The task is to find the biaxial strain in the (0001) plane at which CoNiO2 (R-3m) has a density of 6.85 g/cm³, to within 0.01 g/cm³, using calculations with PBE in VASP. Only -3.6, -2.4, -1.2 and 0 % are available as settings for the runs, and any answer must be chosen from among them.

A first run at 0 % gives a value of 6.70 g/cm³. Since the value is too low and stretching a crystal usually lowers its density, there is no need to test settings on the other side. The next run, at -2.4 %, produces 6.85 g/cm³. The result is within the accepted tolerance, so we can stop.